We searched for the strain along [001] under uniaxial stress that brings the mean nearest-neighbour distance of Y4Sc3InN8 (P2/m) to 2.3141 Å within 0.0007 Å, using PBEsol in VASP 6.6.1. No setting other than -2, -1, 0, +1 and +2 % can be run.

At 0 %, the starting value is 2.3110 Å. So far the result is too low, and stretching a crystal usually moves its atoms apart. The search therefore moves to +2 %, with 2.3172 Å. From a straight line through the last two runs, the estimate is +1.0 %. The run at +1 %, nearest to it, gives 2.3142 Å. That is within tolerance, so no further run is needed. The search took three runs.